### KNaO (half-Heusler): finding the pressure that gives a wanted volume per atom

The question is which pressure gives KNaO (half-Heusler) a volume per atom of 15.0 Å³, within 0.2 Å³. It was answered by calculations with PBE+D3(BJ) in CP2K. Bear in mind that we can only look at 0, 5, 10, 15 and 20 GPa, since those are the settings for which runs can be done here.

A first calculation at 0 GPa yields 18.1 Å³. The value so far is too high. Since pressure lowers the volume per atom, the next setting to try is 5 GPa, which gives 16.3 Å³. From the last two runs, a linear estimate places the target at about 8.6 GPa. At 10 GPa, the closest available setting, the result is 15.1 Å³. That is close enough to the target of 15.0 Å³, and the search ends.

The table below lists every run described above, in the order in which they were made.

| pressure (GPa) | volume per atom (Å³) |
|---|---|
| 0 | 18.1 |
| 5 | 16.3 |
| 10 | 15.1 |